### Searching crystals that contain aluminium for a target longitudinal speed of sound

Here the question is which of 15 crystals that contain aluminium gives a longitudinal speed of sound of 5.324 km/s. A deviation of 0.200 km/s is allowed. The longitudinal speed of sound is calculated candidate by candidate, using PBEsol in VASP. Each candidate comes with a known mean atomic mass. The values are listed here.

| candidate | structure | mean atomic mass (u) |
|---|---|---|
| Al3Ga3SbAs3P2 | P31m | 58 |
| ScAl2GaN4 | P-42m | 28 |
| Ba2TaAlO6 | Fm-3m | 58 |
| Ba3Al3Si2GeH3 | R3 | 52 |
| Al2BAs3 | P3m1 | 48 |
| Al2S3 | Cc | 30 |
| Al5Co | P2/m | 32 |
| Al3Sb2As | P3m1 | 67 |
| HfAlAu | half-Heusler | 134 |
| ScAl2GaN4 | R3m | 28 |
| Ti2NbAl5 | P4/mmm | 40 |
| Al2Ga4Sb3As3 | P3m1 | 77 |
| ScAlN2 | P4/mmm | 25 |
| Al3GaIn2Sb6 | P3m1 | 93 |
| LaAlSi | I4_1md | 65 |

The choice is guided by earlier results. In crystals that contain aluminium, the mean atomic mass and the longitudinal speed of sound mostly move in opposite directions. A higher mean atomic mass points to a lower longitudinal speed of sound.

Al2BAs3 is calculated first. The result is 5.985 km/s.

The value is too high. The next crystal, Al3Ga3SbAs3P2, has a higher mean atomic mass: 58 u. It gives 5.449 km/s.

This is the crystal we were looking for.